I searched for the pressure that gives In3Cu2Ag5 (Pm) a mean nearest-neighbour distance of 2.682 Å, accepting a deviation of 0.002 Å. All runs used WC with SIESTA. Please keep in mind that only 0, 1.5, 3 and 6 GPa can be computed. Intermediate settings are not accessible.

At 0 GPa, the calculation gives 2.725 Å.

At this point the result is too high. It is known that pressure usually brings the atoms closer together, so the search moves to 3 GPa. This gives 2.704 Å.

A straight line through the last two runs reaches the target at about 6.1 GPa. The nearest available setting is 6 GPa, which gave 2.683 Å.

With the result inside the tolerance, the search stops at this point.